The question is which pressure brings the basal-plane phonon-limited resistivity at 300 K of TiAl (P4/mmm) to 14.8 μΩ cm, within 0.1 μΩ cm. Calculations with PBEsol in the unnamed code answer it. The set of possible settings is limited to 0, 2, 4, 6 and 8 GPa.

First setting: 0 GPa. Result: 16.7 μΩ cm. The first setting lay at the edge of the range. The resulting value was too high. The search could only continue in one direction. It continued with 4 GPa. The value there is 15.5 μΩ cm. A straight line through the last two runs reaches the target near 6.3 GPa. The nearest available setting is 6 GPa. It gives 15.1 μΩ cm. A straight line through the last two results points to roughly 7.5 GPa. The next run uses 8 GPa, the nearest setting. It yields 14.8 μΩ cm. The value falls inside the tolerance. The search took four runs in all.

The runs are collected below. They are listed in the order they were carried out.

```
pressure (GPa)  basal-plane phonon-limited resistivity at 300 K (μΩ cm)
0                                                                  16.7
4                                                                  15.5
6                                                                  15.1
8                                                                  14.8
```